### Which of the crystals that contain niobium has the maximum zone-centre phonon frequency without LO shift I need

The question is which of 14 crystals that contain niobium has a maximum zone-centre phonon frequency without LO shift of 747.3 cm⁻¹, within 20.0 cm⁻¹. I calculated candidates one at a time using SevenNet-0+D3(BJ) in SevenNet.

From earlier calculations I have the mean nearest-neighbour distance for every candidate:

```
candidate       structure  mean nearest-neighbour distance (Å)
NbAlO4              P-4m2                               1.9238
NbBiO4               P2/c                               2.0063
MgNb2O6            P2_1/c                               1.9297
SrZr2Nb2Pb2O12       R-3m                               2.1491
KLiTaNbS6              R3                               2.3815
Na2Nb4O11            C2/m                               1.9189
Nb4Cu2O11            C2/m                               1.8990
SrCa2Zr2Nb2O12       R-3m                               2.1283
NbTlO4               P2/c                               1.9760
Lu4NbGaO10             Cc                               1.9615
NbSbN2Cl2             R3m                               2.3232
KNbSb2O6             P4mm                               2.0876
Ba2NbBiO6            Amm2                               2.1520
TaNbAl2O8              Cm                               1.8739
```

Earlier results for crystals that contain niobium show that those with a larger mean nearest-neighbour distance mostly have a lower maximum zone-centre phonon frequency without LO shift. I used this to guide the choice.

I started with NbBiO4, which gives 717.5 cm⁻¹.

Below the target, so I went to a smaller mean nearest-neighbour distance. NbTlO4 (1.9760 Å) gives 755.4 cm⁻¹.

That matches the target of 747.3 cm⁻¹ within the tolerance, so this crystal is the one, found after two runs.